Finding the biaxial strain in the (0001) plane that gives NbMoN2 (P-3m1) the wanted in-plane stress

Here we search for the biaxial strain in the (0001) plane that gives NbMoN2 (P-3m1) an in-plane stress of 6.8 GPa, within 1.0 GPa. Each run is a calculation with AM05 in SIESTA. We can only run the calculations at the following settings: -2, -1, +1 and +2 %. Values in between are not available.

Our first run is at -1 %. It gives -7.5 GPa.
The current result is too low. We can use what we know, namely that more stretching needs more tensile stress, to pick +1 % as the next setting. It gives 6.9 GPa.
We have hit the target of 6.8 GPa closely enough, so no more runs are needed. In total the search took two runs.